The question addressed here is at which share of Cu replaced by Ni the formation energy of Cu3Sn (Pmmn) reaches -0.07 eV/atom, within 0.01 eV/atom, and it is answered by MACE-MPA-0 calculations in MACE 0.3.16. Calculations are available only at 0, 16.7, 50 and 100 %, so the answer can be given only in terms of these settings.

Starting at 100 %, the first run returns -0.17 eV/atom.

The opening run used a setting at the limit of the range, and its value turned out to be too low. This left only one side of the range open, so the search moved on to 16.7 %, where the value was -0.03 eV/atom.

A linear estimate based on the last two runs puts the target near 40 %. Since the closest setting available is 50 %, the run is made there, with a result of -0.09 eV/atom.

Since the target of -0.07 eV/atom falls between the results at 16.7 % and 50 %, two adjacent settings, and neither is within the tolerance, the search concludes without a match. The nearer of the two is 50 %, which gave -0.09 eV/atom, and a linear interpolation suggests that the target would be reached near 39 %.